Candidates: 12 crystals that contain tantalum. The maximum zone-centre phonon frequency without LO shift of each is calculated in turn with PET-MAD-S 1.6 in UPET until one reaches 1335.40 cm⁻¹ within 40.00 cm⁻¹. For each candidate, mean nearest-neighbour distance is already available from earlier calculations:

| candidate | structure | mean nearest-neighbour distance (Å) |
|---|---|---|
| TaNb3C4 | Pm-3m | 2.24 |
| Ta5AlC6 | Pmmm | 2.19 |
| TaNbP2O10 | Pm | 1.65 |
| TaIr2 | P6_422 | 2.69 |
| TaNb3VN5 | R3m | 2.15 |
| TaNbGe2 | P-6m2 | 2.55 |
| Ti3Ta3Al2C4 | P-3m1 | 2.26 |
| TaNbAs2 | P3m1 | 2.56 |
| TaNb5Sb6 | Cm | 2.80 |
| ScTaH2 | Pmmm | 1.93 |
| Hf2TiTaN2 | Amm2 | 2.13 |
| Ta2NbWS8 | P2/m | 2.42 |

Within crystals that contain tantalum, earlier results link a larger mean nearest-neighbour distance to a lower maximum zone-centre phonon frequency without LO shift in most cases. The selection relies on this. Hf2TiTaN2 is calculated first. Its maximum zone-centre phonon frequency without LO shift is 588.71 cm⁻¹. The last value is too low. Moving to a smaller mean nearest-neighbour distance, the next candidate is TaNbP2O10, with 1.65 Å. It gives 1312.66 cm⁻¹. The target of 1335.40 cm⁻¹ is met by this crystal, and the search stops here.